Question: which of 8 crystals with the half-Heusler structure has a band gap of 0.7 eV, within 0.1 eV? The band gap is calculated with r2SCAN+rVV10 in the unnamed code, one candidate at a time. From earlier calculations, the mean nearest-neighbour distance is known for every candidate. It is listed below.

| candidate | mean nearest-neighbour distance (Å) |
|---|---|
| TiCoSb | 2.527 |
| MgNiSb | 2.604 |
| YNiBi | 2.780 |
| TiCoAs | 2.404 |
| NiSnSb | 2.719 |
| InNiSb | 2.680 |
| LuNiSb | 2.684 |
| ScAuSn | 2.788 |

Earlier results for crystals with the half-Heusler structure show a trend. Those with a larger mean nearest-neighbour distance mostly have a smaller band gap. This guides the choice.

The search begins with NiSnSb, whose band gap is 0.0 eV.

Since the result is too low, the next candidate has a smaller mean nearest-neighbour distance. This is TiCoSb, with 2.527 Å. Its result: 1.2 eV.

The last two results define a straight line. It meets the target near a mean nearest-neighbour distance of 2.607 Å. Closest left: MgNiSb, at 2.604 Å, giving 0.0 eV.

After three runs, no crystal was found. The wanted crystal should have a mean nearest-neighbour distance from 2.527 Å to 2.604 Å. This follows from the results and from the rule that guided the search. None of the remaining candidates falls in that window. The nearest value came from TiCoSb: 1.2 eV.